# Strain along [100] under uniaxial stress required for a given uniaxial stress of Mg3HgTe3S (Pmm2)

At which strain along [100] under uniaxial stress does the uniaxial stress of Mg3HgTe3S (Pmm2) come to 0.379 GPa, within 0.040 GPa? Calculations with PBEsol, performed in VASP 6.6.1, are used to answer this. Only the following settings can be evaluated: -1, -0.5, +0.5 and +1 %.

The search begins at -0.5 %, which gives -0.185 GPa.

The value so far is too low. Since more stretching needs more tensile stress, the next run uses +0.5 %, which gives 0.180 GPa.

A linear estimate from the last two runs places the target near +1.05 %. The run is therefore made at +1 %, the closest available setting, and gives 0.355 GPa.

The result is close enough to the target, and the search stops after three runs.